Candidates: 10 crystals of two elements. Target density 7.27 g/cm³ ± 0.40 g/cm³. One calculation per candidate, r2SCAN, the unnamed code.

Table of candidates with mean atomic mass, known in advance:

| candidate | mean atomic mass (u) |
|---|---|
| TiO (P-62m) | 31.9 |
| Al7Sn (P4/mmm) | 38.4 |
| ZrO (rock salt) | 53.6 |
| TiCo2 (cubic Laves) | 55.2 |
| GeC (I-4m2) | 42.3 |
| NaO (P4_2/mmc) | 19.5 |
| FePt3 (Cu3Au type) | 160.3 |
| WC (P3m1) | 97.9 |
| V2W (I4/mmm) | 95.2 |
| YSe (rock salt) | 83.9 |

Earlier results for crystals of two elements show that a higher mean atomic mass mostly goes with a higher density. This guides the choice of candidates here.

1. First candidate: V2W. Density: 11.24 g/cm³.
2. Too high, so the search moves to a lower mean atomic mass. TiCo2, with 55.2 u, gives 7.73 g/cm³.
3. From the last two results, linearly, target at mean atomic mass ≈ 50.0 u. ZrO comes closest with 53.6 u and gives 7.43 g/cm³.

This is the crystal sought. Search closed.